The aim is to find the biaxial strain in the (0001) plane at which WMoSe4 (P-6m2) has a band gap of 1.20 eV, to within 0.02 eV. Calculations were performed with GLLB-SC using GPAW. Before the present calculations, each structure was relaxed with r2SCAN+D3(BJ). Calculations are available only at the following settings: -1, 0, +1 and +2 %.

At 0 %, the initial calculation yields 1.41 eV. The value is too high, and a single point does not indicate the direction of change. A second run at −1 % gives 1.44 eV. The direction of the last step was wrong, so +1 % is tried next, with a result of 1.20 eV. This is within the tolerance, and the search ends here.

For reference, every run described above is collected in the table below, in chronological order.

| strain (%) | band gap (eV) |
|---|---|
| 0 | 1.41 |
| −1 | 1.44 |
| 1 | 1.20 |